### Crystals of three elements: selection by formation energy

Question: which of 12 crystals of three elements has a formation energy of -2.20 eV/atom, within 0.07 eV/atom? The formation energy is calculated with PBE+U in VASP 6.6.1, one candidate at a time. For each candidate, the volume per atom from earlier calculations is as follows.

| candidate | volume per atom (Å³) |
|---|---|
| Cr3Sn2O9 (Cc) | 14.62 |
| V2CoO5 (Cc) | 10.62 |
| Eu3Ga2Ni6 (Im-3m) | 17.09 |
| EuPtSb (Pnma) | 24.27 |
| Li14Mn2O9 (P-3) | 9.69 |
| GdZnPt (Pnma) | 20.29 |
| K2CoF5 (C2/m) | 15.63 |
| Gd3Ir4As4 (I-43m) | 20.72 |
| Eu2Al10Os3 (P4/mbm) | 17.73 |
| Sr2Co3O5 (C2/m) | 13.97 |
| Cr6ReO12 (R-3) | 10.57 |
| EuPdSb (Pnma) | 24.68 |

Trend for crystals of three elements from earlier results: larger volume per atom, mostly higher formation energy. The search follows this trend. Run 1: Gd3Ir4As4, formation energy -0.56 eV/atom. The result is too high. Cr6ReO12, with a smaller volume per atom of 10.57 Å³, follows and gives -2.16 eV/atom. With a deviation from -2.20 eV/atom inside the tolerance, this crystal is the one sought.